At which number of layers does the ionisation energy of AlSe (C2/m) reach 5.10 eV, within 0.01 eV? Calculations with LDA in GPAW should answer this. Before the calculations, each structure was relaxed with r2SCAN+D3(BJ). The available settings are 1, 2, 3 and 5 layers, and no others.

At 1 layer, the result is 5.28 eV.

We started at the end of the range, and the result came out too high. That leaves settings on one side only. Next is 3 layers, which gives 5.10 eV.

Good enough. The search is finished.